### Which of the crystals of space group R3m has the wanted density

We want to find, among 12 crystals of space group R3m, a crystal whose density is 2.647 g/cm³, allowing 0.200 g/cm³. The density is calculated for one candidate after another with PET-OMAD-S in UPET 0.3.1.

The table below lists the known mean atomic mass of each candidate.

```json
[
  {"candidate": "MgCdSe2", "mean atomic mass (u)": 73.7},
  {"candidate": "Al2In2Sb3As", "mean atomic mass (u)": 90.5},
  {"candidate": "Al8AsP7", "mean atomic mass (u)": 31.7},
  {"candidate": "Zn5Te3Se2", "mean atomic mass (u)": 86.8},
  {"candidate": "SrAg4SbAs", "mean atomic mass (u)": 102.3},
  {"candidate": "Ti4SeS7", "mean atomic mass (u)": 41.2},
  {"candidate": "YScN2", "mean atomic mass (u)": 40.5},
  {"candidate": "InAg3Au", "mean atomic mass (u)": 127.1},
  {"candidate": "AlInBiAs", "mean atomic mass (u)": 106.4},
  {"candidate": "ZnGeSeC", "mean atomic mass (u)": 57.2},
  {"candidate": "Mg5Hg3Se4S4", "mean atomic mass (u)": 73.0},
  {"candidate": "RbLaAsCl", "mean atomic mass (u)": 83.7}
]
```

For crystals of space group R3m, earlier results suggest that where the mean atomic mass is higher, the density is mostly higher as well. That points us toward the next candidate.

1. The first candidate is YScN2, and its density comes out as 4.208 g/cm³.
2. The result exceeds the target. Next comes Al8AsP7, with a lower mean atomic mass of 31.7 u, and it gives 2.539 g/cm³.

With this crystal the target of 2.647 g/cm³ is met, and the search ends after two runs.